The task was to identify, among 12 crystals that contain nitrogen, a crystal with a Drude plasma energy of 3.28 eV ± 0.20 eV. I calculated candidates one by one using PBEsol in VASP.

The Fermi velocity of each candidate is known from earlier calculations and is listed below.

```
candidate     structure  mean Fermi velocity (×10⁵ m/s)
ScZrN2             R-3m                             8.2
NbVN2              P3m1                             2.7
TaNbCN              R3m                             7.9
HfNbCN              R3m                             6.8
LaHfN2             R-3m                             7.2
Ir2N       antifluorite                             5.6
Zr2CN             P-3m1                             4.9
Ba2N               R-3m                             2.8
TiTaN              P3m1                             3.8
Al2PN              R-3m                             8.2
Ca2N               R-3m                             4.6
ZrHfCN              R3m                             8.5
```

For crystals that contain nitrogen, earlier results show that a higher Fermi velocity mostly goes with a higher Drude plasma energy, and I choose the next candidate on that basis.

Starting candidate: Ir2N, result 7.03 eV. Since the value exceeds the target, I took NbVN2, whose Fermi velocity is lower at 2.7 ×10⁵ m/s. The result was 3.23 eV. That matches the target of 3.28 eV within the tolerance, so this is the crystal I was after.